Among 10 crystals that contain oxygen, we look for an onset of strong absorption of 6.6 eV, within 0.1 eV, by computing one candidate at a time with LAK in VASP. Earlier calculations provide the band gap of each candidate, listed in the following table.

| candidate | band gap (eV) |
|---|---|
| TeO2 (P4_12_12) | 3.552 |
| Mg4Se3O (Pm-3m) | 2.158 |
| W3MoO12 (I4mm) | 0.752 |
| MgO (rock salt) | 5.946 |
| TiO2 (I4_1/amd) | 2.659 |
| SrTiO3 (cubic perovskite) | 2.397 |
| ZnGeO3 (R3c) | 2.534 |
| SiO2 (P3_221) | 6.548 |
| ZnSiO3 (R3c) | 4.628 |
| Mg4SeO3 (Pm-3m) | 4.243 |

The choice follows a trend from earlier results: among crystals that contain oxygen, a larger band gap mostly comes with a higher onset of strong absorption. Our first calculation, for SiO2, gives 8.4 eV. The value exceeds the target. We therefore choose ZnSiO3, whose band gap is smaller at 4.628 eV, and obtain 6.3 eV. This is too low, so we turn to a crystal with a larger band gap: MgO, with a band gap of 5.946 eV, gives 6.6 eV. This crystal fulfils the criterion, which concludes the search.